Goal: a volume per atom of 26.885 Å³ for SrS (rock salt), within 0.080 Å³, by tuning the biaxial strain in the (001) plane. Calculations: LDA in GPAW. Runs are possible at 0, +1.2, +2.4 and +3.6 % and at no other setting.

The first run, at 0 %, gives 25.845 Å³. So far the result is too low. I know that stretching a crystal usually gives it more volume, so the next setting to try was +1.2 %. It gave 26.383 Å³. By a straight line through the last two results, the target lies at about +2.3 %. I ran the nearest setting, +2.4 %, and got 26.924 Å³. That matches 26.885 Å³ within tolerance. Done.